**Finding the biaxial strain in the (111) plane that sets the density of Ba2CaOsO6 (Fm-3m)**

For Ba2CaOsO6 (Fm-3m), we search for the biaxial strain in the (111) plane that gives a density of 6.93 g/cm³ within 0.01 g/cm³. The runs use PBEsol in VASP. Calculations are available only at -1, -0.5, 0, +0.5 and +1 %.

The first run, at +0.5 %, gives 6.89 g/cm³. The current result is too low. It is known that stretching a crystal usually lowers its density. The search therefore moves to -0.5 %, which gives 6.96 g/cm³. A straight line through the last two runs reaches the target at about -0.07 %. The nearest available setting is 0 %. It gives 6.93 g/cm³. With 6.93 g/cm³ at 0 %, the target of 6.93 g/cm³ is met after three runs.

The runs are summarized below in the order performed.

\begin{tabular}{lr}
\hline
strain (\%) & density (g/cm³) \\
\hline
0.5 & 6.89 \\
-0.5 & 6.96 \\
0 & 6.93 \\
\hline
\end{tabular}